Calculations in VASP 6.6.1 with PBEsol give the transverse speed of sound of one candidate at a time. The search covers 11 crystals of space group R-3 that contain oxygen. The target is 2.952 km/s, within 0.060 km/s. Known beforehand is the mean atomic mass of each candidate:

\begin{tabular}{lr}
\hline
candidate & mean atomic mass (u) \\
\hline
CaTiO3 & 27.2 \\
MgHfB2O6 & 32.0 \\
Li2TaSbO6 & 41.3 \\
CdGeO3 & 46.6 \\
NaNbO3 & 32.8 \\
SnPbO3 & 74.8 \\
Si3GeO8 & 23.7 \\
CdSnO3 & 55.8 \\
YScO3 & 36.4 \\
In2O3 & 55.5 \\
SrSnB2O6 & 32.4 \\
\hline
\end{tabular}

Earlier results for crystals of space group R-3 that contain oxygen show a trend. Those with a higher mean atomic mass mostly have a lower transverse speed of sound. This guides the choice.

First up: Si3GeO8, with a transverse speed of sound of 6.245 km/s. The value is above the target. Next is CdSnO3, with a higher mean atomic mass of 55.8 u. It gives 2.529 km/s. Linear estimate: mean atomic mass near 52.1 u. Of the remaining crystals, In2O3 is closest (55.5 u). The calculation gives 2.965 km/s. This is within the tolerance. It is the crystal we were looking for.